The question is which of 13 crystals of space group I4mm has a formation energy of -2.05 eV/atom, within 0.10 eV/atom. It is answered by calculating the formation energy of the candidates one by one, with PBEsol in VASP.

For each candidate, the mean nearest-neighbour distance has been calculated before. The values are as follows.

| candidate | mean nearest-neighbour distance (Å) |
|---|---|
| GaIn6As2P5 | 2.64 |
| BaSrRhO4 | 2.16 |
| LuYMgO4 | 2.00 |
| TaSiGe | 2.71 |
| KFe2BiAs | 2.61 |
| CoW2Si3Ge3 | 2.51 |
| NbW2Si5Ge | 2.62 |
| Ba3TaRhO7 | 2.16 |
| ZrHfNbN3 | 2.20 |
| KNaMnF4 | 2.15 |
| CoNiRuSi6 | 2.32 |
| Ca4SnAs | 3.08 |
| KLi2CuO2 | 2.00 |

The choice of candidates can be guided by earlier results for crystals of space group I4mm. In those, the formation energy was mostly higher when the mean nearest-neighbour distance was larger.

The calculation is first made for CoW2Si3Ge3, giving -0.15 eV/atom. The result lies above the target. For this reason LuYMgO4 is taken next, as its mean nearest-neighbour distance is smaller (2.00 Å). A value of -3.21 eV/atom is obtained. If a straight line is drawn through the last two results, the target is expected at a mean nearest-neighbour distance of about 2.19 Å. The closest candidate left is ZrHfNbN3 (2.20 Å), for which -1.73 eV/atom is obtained. A smaller mean nearest-neighbour distance should bring the value down, so KNaMnF4 is chosen, with 2.15 Å. Its result is -2.51 eV/atom. This result is too low, so a crystal with a larger mean nearest-neighbour distance is chosen next: BaSrRhO4, whose mean nearest-neighbour distance is 2.16 Å. It gives -2.04 eV/atom. With this crystal the target is reached, so no further candidates need to be calculated.